Finding the biaxial strain in the (001) plane at which K2PtBr4 (P4/mmm) reaches a target mean nearest-neighbour distance

Using VASP with PBEsol, we search for the biaxial strain in the (001) plane that gives K2PtBr4 (P4/mmm) a mean nearest-neighbour distance of 2.6991 Å, accepting any result within 0.0009 Å of this value. The setup permits computations at -2, -1, 0, +1 and +2 %, and no further settings are included in the series.

We begin at +2 %, where the calculation yields 2.7122 Å. As the current result is too high and stretching a crystal usually moves its atoms apart, the search continues on the side this indicates, with +1 %. That run gives 2.7076 Å. A straight line through the last two runs reaches the target at about −0.8 %. The nearest available setting is −1 %, and there the calculation gives 2.6985 Å. Since this falls inside the tolerance, the search ends, after three runs in total.